The search covers 11 crystals that contain aluminium for a minimum direct gap of 5.3 eV ± 0.2 eV. Each candidate is calculated separately with HSE06@PBE in GPAW 26.7.0. The calculations used structures previously relaxed with PBE+D3(BJ). Known mean atomic mass for all candidates is listed below.

\begin{tabular}{lrr}
\hline
candidate & structure & mean atomic mass (u) \\
\hline
Al2B4AsN5 & Amm2 & 20.2 \\
Al3GaB4N8 & Pmm2 & 19.1 \\
Al4SeS3 & P3m1 & 35.4 \\
Li3AlGa2S6 & C2 & 31.6 \\
AlAuCl4 & C2/m & 61.0 \\
AlB5As3N3 & C2 & 29.0 \\
Al3Se2S & Cm & 45.2 \\
AlHO2 & Pnma & 15.0 \\
Al2Se3 & P-3m1 & 58.2 \\
AlB5N6 & P-62m & 13.8 \\
AlB7As8 & P-6m2 & 43.9 \\
\hline
\end{tabular}

Earlier results for crystals that contain aluminium show that those with a higher mean atomic mass mostly have a smaller minimum direct gap. This guides the choice of the next candidate. AlB7As8 is calculated first and gives 1.0 eV. AlB5N6 follows, chosen for its lower mean atomic mass of 13.8 u. Result: 5.2 eV. This is close enough to 5.3 eV. The crystal sought has been found after two runs.